## Target mean nearest-neighbour distance of BaCu2S2 (I4/mmm): search over the biaxial strain in the (001) plane

The mean nearest-neighbour distance of BaCu2S2 (I4/mmm) is to be brought to 2.523 Å, within 0.002 Å, by choosing the biaxial strain in the (001) plane. Calculations use PBEsol in Quantum ESPRESSO. Only the settings -3, -1.5, 0, +1.5 and +3 % are available for calculation.

The search starts at 0 %, which gives 2.533 Å. The search has so far given a value that is too high. We used the fact that stretching a crystal usually moves its atoms apart to choose the next setting. That setting is -3 %. The result is 2.513 Å. A linear estimate gives about -1.5 %. The nearest setting that can be used is -1.5 %. It gives 2.522 Å. This is within the tolerance. The search is complete.

The table below summarizes the runs described above in their original sequence.

| strain (%) | mean nearest-neighbour distance (Å) |
|---|---|
| 0 | 2.533 |
| -3 | 2.513 |
| -1.5 | 2.522 |